For ZnHgS2 (Cm), the aim is to find the strain along [010] under uniaxial stress at which the density comes to 5.990 g/cm³, within 0.006 g/cm³, using r2SCAN calculations in VASP 6.6.1. Only the settings -3, -1.5, 0, +1.5 and +3 % were available for the runs.

A first run is made at 0 % and gives 6.051 g/cm³.

It is known that stretching a crystal usually lowers its density. With the present value too high, the next run therefore uses +3 %, which yields 5.992 g/cm³.

With this value inside the tolerance, the search is complete after two runs.